TiWN (P3m1): reaching a target volume per atom by varying the strain along [0001] under uniaxial stress

The volume per atom of TiWN (P3m1) depends on the strain along [0001] under uniaxial stress. Which strain along [0001] under uniaxial stress gives 11.96 Å³, within 0.01 Å³? PET-OMAD-S calculations in UPET are used to find out. Runs are available only at -3, -1.5, 0, +1.5 and +3 %.

First run: 0 %, giving 11.89 Å³.

Current value: too low. It is known that stretching a crystal usually gives it more volume. That points to +3 %, which gives 12.03 Å³.

A linear estimate from the last two runs puts the target at about +1.5 %. The next run is at +1.5 %, the nearest setting. Result: 11.96 Å³.

This meets the target of 11.96 Å³. No further runs.